## Selecting a crystal by effective hole mass from crystals that contain antimony

Which of 11 crystals that contain antimony has an effective hole mass of 0.9 mₑ, within 0.1 mₑ? The effective hole mass is calculated with r2SCAN+D3(BJ) in VASP, one candidate at a time. The band gap of each candidate is known from earlier calculations and is listed below.

```
candidate           band gap (eV)
BiSbSe3 (C2/m)                0.7
CuSbP2Se6 (C2)                1.1
BiSbTe2Se (R3m)               0.3
In4Sb4SeS3 (Cm)               1.1
Ga3SbTe4Se2 (Pm)              0.5
GaSb3Te2Se3S (Cm)             0.5
Sb4Se3S3 (Pmn2_1)             1.2
Al8Sb4As3P (I-4m2)            1.0
BiSbTe3 (P2/m)                0.5
Bi4Sb4TeSe5S6 (Pm)            0.4
Al2SbP (P-4m2)                0.9
```

The search is guided by a trend seen in earlier results for crystals that contain antimony: where the band gap is larger, the effective hole mass is mostly larger as well.

The first candidate is BiSbSe3, with an effective hole mass of 0.6 mₑ. This is too low, so the next candidate has a larger band gap: Al8Sb4As3P, at 1.0 eV. It gives 0.2 mₑ. The result for Al8Sb4As3P moved away from the target, against the rule of thumb, so the band gap is not all that counts. Since the value lies below the target, Sb4Se3S3 is chosen next for its larger band gap of 1.2 eV. It yields 1.0 mₑ. The result lies within the tolerance, so this crystal is the one sought. The search took three runs.